This record addresses the following question: which of 10 crystals that contain tantalum has a transverse speed of sound of 2.803 km/s, within 0.070 km/s? The transverse speed of sound is calculated for one candidate at a time with PBEsol in the unnamed code. The table below lists, for each candidate, the volume per atom obtained in earlier calculations.

| candidate | volume per atom (Å³) |
|---|---|
| TaWMo2N2 (P4mm) | 11.940 |
| LiTa2Mo (Heusler) | 15.892 |
| Ta6Al7 (R-3m) | 15.893 |
| HfTaVC3 (Imm2) | 10.676 |
| TaNbP2 (Pmma) | 15.720 |
| TaAlCoCu (P4mm) | 13.014 |
| Ti2TaGe6 (C222) | 15.554 |
| TaPd8 (I4/mmm) | 14.706 |
| TaW2Mo (Heusler) | 15.988 |
| TaVN2 (Imm2) | 9.579 |

Earlier results for crystals that contain tantalum show that those with a larger volume per atom mostly have a lower transverse speed of sound. This guides the choice of the next candidate.

For TaVN2, the first crystal calculated, the transverse speed of sound is 4.746 km/s. To bring the result down, a crystal with a larger volume per atom is chosen, namely TaPd8 at 14.706 Å³, and it yields 2.427 km/s. Since the result is below target, TaAlCoCu is chosen for its smaller volume per atom of 13.014 Å³. It gives 2.868 km/s. With this result the target of 2.803 km/s is met within the tolerance, and this crystal is therefore the answer.